# The maximum gap near the Fermi level of point defects in crystals that contain carbon and the search for a match

We want a crystal with a maximum gap near the Fermi level of 4.101 eV, to within 0.080 eV, from a list of 9 point defects in crystals that contain carbon. The calculations, with HSE06 in VASP, go one candidate at a time. Earlier calculations already provide the distance to the site's neighbours of each candidate, as listed below.

\begin{tabular}{lrrr}
\hline
candidate & crystal structure & defect & mean distance to neighbours (Å) \\
\hline
CuCSN & R3m & I-doped, cell of 32 atoms & 2.5125 \\
Mg2C3 & Pnnm & 16.7\% O & 1.9921 \\
Mg2C & antifluorite & Ag-doped, cell of 24 atoms & 2.4489 \\
AgCSN & Pnnm & 25\% Se & 1.8112 \\
Al4CO4 & Cmc2\_1 & 12.5\% S & 2.1891 \\
SiC2N4 & Pn-3m & Ge-doped, cell of 56 atoms & 1.6113 \\
C & diamond & Co-doped, cell of 54 atoms & 1.7369 \\
SiC & P6\_3mc & 12.5\% Sn & 2.0712 \\
Si2PbC3 & P3m1 & 5.56\% B & 1.9868 \\
\hline
\end{tabular}

Previous results for point defects in crystals that contain carbon point to a pattern. Those with a larger distance to the site's neighbours tend to have a smaller maximum gap near the Fermi level, and this pattern steers the search.

We start with SiC with 12.5% Sn. Its maximum gap near the Fermi level is 1.298 eV. The result is below the target. Turning to a crystal with a smaller distance to the site's neighbours, we pick Co-doped C (1.7369 Å) and get 3.135 eV. Too low, so we move to a smaller distance to the site's neighbours. The choice is Ge-doped SiC2N4, whose distance to the site's neighbours is 1.6113 Å, and its result is 4.152 eV. With this, the target of 4.101 eV is met within the tolerance, and the search among the crystals is over.